We seek the biaxial strain in the (001) plane at which the strain normal to the plane of Si2Ge3SnN8 (Pm) reaches 0.785 % within 0.100 %, using calculations with PBEsol in Quantum ESPRESSO 7.5. Runs exist for -1.6, -0.8, +0.8 and +1.6 % and for no other setting.

The first run, at -0.8 %, gives 0.511 %.

The result is too low. It is known that a crystal that is stretched in a plane usually gets thinner across it, which points to -1.6 %. The run at -1.6 % gives 1.010 %.

The search ends without a match: -1.6 % and -0.8 % are adjacent settings whose results bracket 0.785 %, but both lie outside the tolerance. -1.6 % comes closest, at 1.010 %, and a straight line between the two results meets the target near -1.24 %.